Search over strain along [001] under uniaxial stress for a target transverse strain in AlCu (P-1)

At which strain along [001] under uniaxial stress does the transverse strain of AlCu (P-1) come to 0.555 %, within 0.050 %? Calculations with PBE in VASP 6.6.1 are used to answer this. Runs are possible at -2, -1, +1 and +2 % only, so the answer has to be one of these settings.

Starting at -1 %, the calculation gives 0.259 %. It is known that a crystal that is stretched in one direction usually shrinks across it. With the current value too low, this points to -2 %, and the result there is 0.567 %. This is within the tolerance, and the search ends after two runs. Between the runs, an interpolation places the setting for exactly 0.555 % near -1.96 %.